**The maximum zone-centre phonon frequency without LO shift of crystals of two elements: selecting a candidate with a desired value**

The search covers 8 crystals of two elements, of which one with a maximum zone-centre phonon frequency without LO shift of 187.48 cm⁻¹, to within 10.00 cm⁻¹, is required. Each candidate is calculated individually with LDA in VASP 6.6.1.

The volume per atom of each candidate is known from earlier calculations and is listed below.

| candidate | structure | volume per atom (Å³) |
|---|---|---|
| LiF | zinc blende | 9.31 |
| Al2Co | Cmmm | 12.23 |
| AlW3 | Pm-3n | 14.88 |
| Mg2Sb | antifluorite | 26.08 |
| SrO | rock salt | 16.38 |
| NiAs2 | C2/c | 16.68 |
| SiGe | R-3m | 20.88 |
| PtMo | P4/mmm | 14.70 |

In earlier results for crystals of two elements, the volume per atom and the maximum zone-centre phonon frequency without LO shift mostly move in opposite directions, those with a larger volume per atom having a lower maximum zone-centre phonon frequency without LO shift. This serves as a guide to the choice. For NiAs2, the first candidate, the calculation yields 332.39 cm⁻¹. Since the value exceeds the target, the next candidate should have a larger volume per atom. The choice falls on SiGe (20.88 Å³), which gives 471.25 cm⁻¹. Against the expected tendency, SiGe lies further from the target than before. The volume per atom evidently does not determine the outcome on its own, and the search proceeds. To lower the result, the search moves to a larger volume per atom, selecting Mg2Sb (26.08 Å³). The value obtained is 189.86 cm⁻¹. Accordingly, this is the crystal that was looked for, and no further candidates need be examined.